## Screening crystals of two elements by mean nearest-neighbour distance

Which crystal, of 13 crystals of two elements, reaches a mean nearest-neighbour distance of 2.6449 Å, within 0.0600 Å? Candidates are calculated singly with vdW-DF-cx in SIESTA 5.4.2.

Each candidate's mean atomic mass, known beforehand, is given below.

| candidate | mean atomic mass (u) |
|---|---|
| ZrSi (Cmmm) | 60 |
| GeSe (NiAs type) | 76 |
| LaHg (CsCl type) | 170 |
| KN3 (I4/mcm) | 20 |
| RbBr (rock salt) | 83 |
| ZrOs (CsCl type) | 141 |
| Hf3Zn (Pmm2) | 150 |
| ZrN (rock salt) | 53 |
| HfTa2 (cubic Laves) | 180 |
| LiF (wurtzite) | 13 |
| PtO2 (Pnnm) | 76 |
| TlF (CsCl type) | 112 |
| SiGe (NiAs type) | 50 |

Earlier results for crystals of two elements show that those with a higher mean atomic mass mostly have a larger mean nearest-neighbour distance. This guides the choice of candidate.

The search starts with ZrOs, which gives 2.8194 Å.

The last result is too high. A lower mean atomic mass points to TlF (112 u), which gives 2.8883 Å.

TlF goes against the rule of thumb: its result lies further from the target. The mean atomic mass alone does not decide. The search goes on. Since the value is too high, RbBr is tried next for its lower mean atomic mass of 83 u. It gives 3.4491 Å.

The result of RbBr is further from the target, not closer. So more than the mean atomic mass is at work. The search goes on. Since the value is too high, LiF is tried next for its lower mean atomic mass of 13 u. It gives 1.9107 Å.

By a straight line through the two latest results, the target lies near a mean atomic mass of 46 u. SiGe, at 50 u, is nearest and gives 2.6368 Å.

That matches 2.6449 Å within the tolerance. The search stops after five runs.